Which pressure gives La2ScAlO6 (P4/mmm) a volume per atom of 12.038 Å³, within 0.030 Å³? Runs with r2SCAN in VASP settle the question. Calculations are available only at the following settings: 0, 2, 4 and 6 GPa.

The search begins at 0 GPa, with a result of 12.108 Å³. Because pressure lowers the volume per atom and the value so far is too high, 4 GPa is the setting to try next. It gives 11.864 Å³. The last two runs, joined by a straight line, meet the target at about 1.1 GPa. The run at 2 GPa, the nearest available, gives 11.983 Å³. The target of 12.038 Å³ falls between the results for 0 GPa and 2 GPa, which are neighbours among the available settings. Neither result is within the tolerance, so the search ends without a match. The nearest value, 11.983 Å³, comes from 2 GPa, and linear interpolation places the target at about 1.1 GPa.

The complete sequence of runs is summarised below.

```
pressure (GPa)  volume per atom (Å³)
0                             12.108
4                             11.864
2                             11.983
```